Searching crystals that contain nitrogen for a wanted c-axis phonon-limited electron mobility at 300 K

We look for a c-axis phonon-limited electron mobility at 300 K of 328.11 cm²/(V s), to within 40.00 cm²/(V s), among 9 crystals that contain nitrogen, calculating the candidates one by one with PBEsol in Quantum ESPRESSO. The mobility also draws on other calculations: HSE06 bands from VASP, and GGA electron–phonon couplings from Quantum ESPRESSO.

The following table summarises what earlier calculations tell us about the effective electron mass of each candidate.

```
candidate,structure,electron mass (mₑ)
Al2InBN4,P-42m,0.3
GaAlN2,R-3m,0.3
InBN2,P-4m2,0.2
ScAl2InN4,R-3m,0.5
GaAlN2,R3m,0.2
Sc2AlN3,P-3m1,0.3
Li2ZrN2,P-3m1,0.7
AlIn2N3,I-4m2,0.1
Al2InN3,P-3m1,0.4
```

Within crystals that contain nitrogen, earlier results show the effective electron masses and c-axis phonon-limited electron mobilities at 300 K mostly moving in opposite directions, with a larger effective electron mass usually meaning a lower c-axis phonon-limited electron mobility at 300 K. This is what guides our choice.

The first candidate is InBN2, and its c-axis phonon-limited electron mobility at 300 K comes out as 686.43 cm²/(V s). The result is above the target, so we pick a crystal with a larger effective electron mass. GaAlN2 (R-3m), at 0.3 mₑ, gives 596.06 cm²/(V s). Too high, so we move to a larger effective electron mass and try Al2InN3 (0.4 mₑ). Its result is 518.01 cm²/(V s). That is too high, so next comes a crystal with a larger effective electron mass: ScAl2InN4, whose effective electron mass is 0.5 mₑ. It gives 180.71 cm²/(V s). After four runs, the search stops without finding the crystal. The rule behind the search places its effective electron mass between 0.4 mₑ and 0.5 mₑ, and no candidate left untried has a value there. The nearest we came was ScAl2InN4, with 180.71 cm²/(V s).